To pin down the pressure at which Os (hcp) had a mean nearest-neighbour distance of 2.667 Å, within 0.001 Å, a series of PBEsol runs was made in SIESTA. Only a fixed set of settings was available for the simulations: 0, 2.5, 5 and 7.5 GPa.

Starting at 0 GPa, the calculation returned 2.671 Å. With the current value too high, the search drew on a basic fact: pressure usually brings the atoms closer together. Following it, the next run was made at 2.5 GPa and gave 2.667 Å. With that, the target of 2.667 Å was met, and the search stopped.